We look for the biaxial strain in the (0001) plane that brings the density of Ta3Nb5N8 (P3m1) to 10.81 g/cm³, allowing a tolerance of 0.05 g/cm³. The calculations use r2SCAN in VASP. Calculations are available only at -3, -1.5, 0, +1.5 and +3 %, so the answer has to be one of these settings.

A first calculation at 0 % yields 10.71 g/cm³.

Because stretching a crystal usually lowers its density and the current value is too low, the search moves to -3 %. The result there is 11.26 g/cm³.

The results at -3 % and 0 % bracket the target. A run at -1.5 %, between them, yields 10.98 g/cm³.

Here the search finds no suitable setting. 10.81 g/cm³ falls between the results of -1.5 % and 0 %, two neighbouring settings, and both lie outside the tolerance. The closest result is that of 0 %, namely 10.71 g/cm³, and a linear interpolation suggests -0.6 %.